Goal: find the biaxial strain in the (110) plane at which the volume per atom of SiGe (zinc blende) reaches 20.935 Å³, within 0.050 Å³. Calculations with WC in GPAW answer this. We can run at -1.6, -0.8, 0, +0.8 and +1.6 %, nothing in between.

A first calculation at 0 % yields 21.429 Å³. Current result too high, and stretching a crystal usually gives it more volume, so the search moves to -1.6 %. Result: 20.928 Å³. This is within the tolerance, so the search ends. Between the runs, exactly 20.935 Å³ corresponds to about -1.578 %.